## Screening crystals of space group I-4m2 that contain oxygen for a chosen maximum zone-centre phonon frequency without LO shift

This section searches 8 crystals of space group I-4m2 that contain oxygen for a maximum zone-centre phonon frequency without LO shift of 564 cm⁻¹, within 10 cm⁻¹. Each candidate is calculated in turn with CHGNet 0.3.0 in the chgnet package.

Previous calculations provide the volume per atom of all candidates. The table below lists them.

```
candidate    volume per atom (Å³)
ZrTiO4                     13.285
HfVO4                      12.912
HfGeO4                     12.612
Sr4MgZr3O10                17.557
TiVO4                      11.649
Sr4MgHf3O10                17.316
Sr4MgCr3O10                13.243
TiTaO4                     12.530
```

For crystals of space group I-4m2 that contain oxygen, earlier results link volume per atom and maximum zone-centre phonon frequency without LO shift. A higher value of one mostly comes with a higher value of the other. The choice of candidates follows this.

TiVO4 is calculated first. It gives 471 cm⁻¹. Too low a value calls for a larger volume per atom. The next candidate is ZrTiO4, at 13.285 Å³. The result is 596 cm⁻¹. A straight line through the last two results puts the target at a volume per atom of about 12.866 Å³. Among the remaining candidates, HfVO4 comes nearest, at 12.912 Å³. It gives 562 cm⁻¹. The result matches the target of 564 cm⁻¹ within the tolerance. The search ends with this crystal.